# Adjusting biaxial strain in the (0001) plane to reach a target volume per atom in MoTeSe (P6_3mc)

A series of PBE+D2 calculations in ABINIT 10.8.3 was undertaken to establish the biaxial strain in the (0001) plane at which the volume per atom of MoTeSe (P6_3mc) lies within 0.03 Å³ of 23.02 Å³. Only the settings -1, -0.5, 0, +0.5 and +1 % are open to calculation in the present work.

The initial run was made at 0 % and produced 22.84 Å³. Because stretching a crystal usually gives it more volume, a value that is too low indicates which side of the range to pursue. The run at +0.5 % was chosen on that basis and yields 23.01 Å³. This value agrees with the target of 23.02 Å³ within the tolerance, and the search ends here.